Using the unnamed code with PBE, several runs were made to find the share of In replaced by Mg at which In3Sn (Cmmm) has a density of 6.0 g/cm³, allowing a difference of 0.2 g/cm³. It should be kept in mind that runs are possible only at 0, 33.3, 66.7 and 100 %.

A first run is made at 100 %, and it gives 3.4 g/cm³. Since the first result was too low and it came from the setting at the very end of the range, the search had to move in the only direction left. This led to 66.7 %, which gave 4.9 g/cm³. A straight line through the last two runs reaches the target at about 42 %. The nearest setting available is 33.3 %, which gives 6.0 g/cm³. This result is close enough to the target of 6.0 g/cm³, and the search stops after three runs.